Biaxial strain in the (111) plane and the density of FeNi3 (Cu3Au type)

The aim of this series of runs is to find the biaxial strain in the (111) plane at which the density of FeNi3 (Cu3Au type) reaches 8.50 g/cm³, within 0.03 g/cm³. Each run is an rMS-RPBEl calculation in VASP. The settings available for runs are 0, +1.5, +3 and +4.5 %, and each run uses exactly one of them.

Starting at 0 %, the value obtained is 8.88 g/cm³. The result up to here was too high. Given that stretching a crystal usually lowers its density, the appropriate next setting was +3 %, and it gave 8.51 g/cm³. This is within the tolerance of the target, so the search ended here after two runs.